### Setting the band gap of SiC (zinc blende) by adjusting the strain along [001] under uniaxial stress

The aim of this search is to find the strain along [001] under uniaxial stress at which the band gap of SiC (zinc blende) reaches 1.23 eV, within 0.01 eV. The question is answered with PBE calculations in GPAW. Runs can be carried out only at -1.5, -1, -0.5 and 0 %, so the answer has to be found among these settings.

As a starting point, a run at 0 % yields 1.37 eV. The search began at one of the two extreme settings, and the value obtained there was too high. This leaves only the settings on a single side as options, and -1 % was run next. It gave 1.23 eV. This result lies close enough to the target, so no further runs are needed.